# Selecting from crystals that contain germanium by shear modulus

Of 11 crystals that contain germanium, one was sought with a shear modulus of 17 GPa, within 2 GPa. The shear modulus was calculated candidate by candidate, using PBEsol in GPAW. Earlier calculations had given the volume per atom for every candidate. These values are listed below.

| candidate | volume per atom (Å³) |
|---|---|
| BeGeAsP (R3m) | 18.460 |
| Si3Ge (P-4m2) | 20.763 |
| MgZnGe2O6 (R3) | 9.894 |
| NiIrGe2 (Pmc2_1) | 14.291 |
| Ga2GeSe (I-42d) | 23.869 |
| Si3Ge2C3 (Fmm2) | 13.229 |
| ZnGeAsP (I2_12_12_1) | 21.046 |
| SrPdGe3 (I4mm) | 20.275 |
| Ba3Ge2 (P4_32_12) | 33.232 |
| Si6Ge5C (P31m) | 19.041 |
| SiGe (wurtzite) | 21.425 |

Guide for the choice: in earlier results for crystals that contain germanium, those with a larger volume per atom mostly had a lower shear modulus.

1. A first calculation on NiIrGe2 gave a shear modulus of 75 GPa.
2. Too high, so a crystal with a larger volume per atom was taken next: Ga2GeSe (volume per atom 23.869 Å³). It gave 31 GPa.
3. Result too high. Moved to a larger volume per atom with Ba3Ge2 (33.232 Å³): 17 GPa.

That matched the target of 17 GPa within the tolerance, and the search among crystals stopped here.